Calculations with PBE, run in CP2K, are used to find the pressure that gives CuAu (P4/mmm) a volume per atom of 14.69 Å³ within 0.05 Å³. Runs may be made at 0, 3, 6, 9 and 12 GPa. No other settings are possible.

Starting at 0 GPa, the result is 15.00 Å³. As pressure lowers the volume per atom, and the present result is too high, the setting 6 GPa lies on the appropriate side. Its run gives 14.45 Å³. From a straight line through the last two points, about 3.4 GPa is expected to meet the target. The nearest setting is 3 GPa, and it gives 14.71 Å³. Since this is within the tolerance, the search is closed, having taken three runs in total.